We searched for the biaxial strain in the (001) plane that brings the mean nearest-neighbour distance of CdTe (zinc blende) to 2.8179 Å within 0.0005 Å, using PBEsol in VASP. The calculations are limited to 0, +0.5, +1 and +1.5 %.

The run at 0 % comes first and gives 2.8115 Å. So far the result is too low, and stretching a crystal usually moves its atoms apart. The search therefore moves to +1 %, with 2.8177 Å. The target, 2.8179 Å, is met within tolerance, and the search ends.